Search for the biaxial strain in the (001) plane that brings the mean nearest-neighbour distance of Fe2Ni3Pt3 (P-4m2) to 2.549 Å, within 0.002 Å. The values are calculated with PBEsol in VASP 6.6.1. The set of possible settings is fixed. It consists of -3, -2, -1 and 0 %.

First run: 0 %, giving 2.569 Å.

Because stretching a crystal usually moves its atoms apart and the current value is too high, the next setting to try is -2 %. This yields 2.548 Å.

The target was 2.549 Å. This result is within the tolerance, so the search ends.